We calculate the band gap of 14 crystals that contain gallium one after another, with WC in SIESTA, until one lands within 0.200 eV of 4.264 eV. These calculations use structures relaxed earlier with PBE. The mean atomic mass of every candidate is already known:

| candidate | mean atomic mass (u) |
|---|---|
| AlGa2P3 (P3m1) | 43.2 |
| Al6GaAs6P (Imm2) | 50.9 |
| CrGa4 (Immm) | 66.2 |
| Ga6P5N (P31m) | 48.9 |
| AlGaO3 (R-3) | 28.9 |
| Ga2SeS (Pmn2_1) | 62.6 |
| LuScGa2O6 (P-3m1) | 45.5 |
| Sc3GaO6 (R3) | 30.1 |
| Al2GaInP4 (P-42m) | 45.3 |
| La3Mg3Ga2Tl (P-6) | 92.6 |
| Ga2InSbP2 (P3m1) | 73.0 |
| GaIn3Sb3As (Pmm2) | 106.8 |
| ScAl2GaO6 (R3) | 26.5 |
| Mn6AlGaC2 (P4/mmm) | 45.0 |

The choice follows a trend seen in earlier results for crystals that contain gallium. Those with a higher mean atomic mass mostly have a smaller band gap.

The candidate Al6GaAs6P goes first and gives 1.345 eV.

The value is too low. Next comes ScAl2GaO6, with a lower mean atomic mass of 26.5 u, and it gives 4.327 eV.

This crystal is the one the search looks for, and the search ends after two runs.